At which share of Zn replaced by Mg does ZnTe (zinc blende) have a band gap of 3.64 eV, within 0.06 eV? To find out, we run DD-RSH-CAM calculations in VASP 6.6.1 at several settings. Before these calculations, the structures were relaxed with r2SCAN, which is not the method used for the values themselves. Here the available settings are 0, 25, 50, 75 and 100 %, and results exist for no others.

The first run, at 75 %, gives 3.10 eV.

Since the result is too low and a single point gives no direction, a second run at 100 % is needed. It yields 3.60 eV. The result agrees with 3.64 eV to within the tolerance, and no further runs are needed.